# Matching a wanted Young's modulus across crystals that contain tantalum

The task: find one of 9 crystals that contain tantalum whose Young's modulus is 300.3 GPa, within 10.0 GPa. We calculate candidates one by one with PET-OMAD-S in UPET.

The table below shows the mean nearest-neighbour distance for each candidate, taken from earlier calculations.

```json
[
  {"candidate": "TaWMoAs3", "structure": "P-6m2", "mean nearest-neighbour distance (Å)": 2.5530},
  {"candidate": "Ta4Nb2N3", "structure": "C2/m", "mean nearest-neighbour distance (Å)": 2.1375},
  {"candidate": "ZrTa3Al2C2", "structure": "P3m1", "mean nearest-neighbour distance (Å)": 2.3484},
  {"candidate": "HfTaSi", "structure": "Fmmm", "mean nearest-neighbour distance (Å)": 2.6466},
  {"candidate": "Ta2SiGe", "structure": "Pmmm", "mean nearest-neighbour distance (Å)": 2.6037},
  {"candidate": "TiTaMo2", "structure": "Heusler", "mean nearest-neighbour distance (Å)": 2.7399},
  {"candidate": "TaNb5C6", "structure": "Pmm2", "mean nearest-neighbour distance (Å)": 2.2522},
  {"candidate": "TaTe4", "structure": "P4/mcc", "mean nearest-neighbour distance (Å)": 2.8699},
  {"candidate": "Cs2TaBiS6", "structure": "Fm-3m", "mean nearest-neighbour distance (Å)": 2.6857}
]
```

Earlier data on crystals that contain tantalum show a trend. Those with a larger mean nearest-neighbour distance mostly have a lower Young's modulus. We let this trend guide the search.

The first candidate is Ta2SiGe. Its Young's modulus comes out as 162.7 GPa. Too low. TaNb5C6 has a smaller mean nearest-neighbour distance, 2.2522 Å. Its result is 297.2 GPa. This is within the tolerance of the target, and the search stops after two runs.